A search over biaxial strain in the (0001) plane for a target volume per atom of Al2Ni (CdI2 type)

At which biaxial strain in the (0001) plane does Al2Ni (CdI2 type) have a volume per atom of 14.20 Å³, within 0.01 Å³? We answer this question with MEAM calculations in LAMMPS. We can only run the calculations at 0, +0.5, +1 and +1.5 %.

At 0 %, our first run yields 14.07 Å³.

So far the result is too low. We know that stretching a crystal usually gives it more volume. This points to +1 %, which yields 14.20 Å³.

Since the value is within the tolerance, the search ends.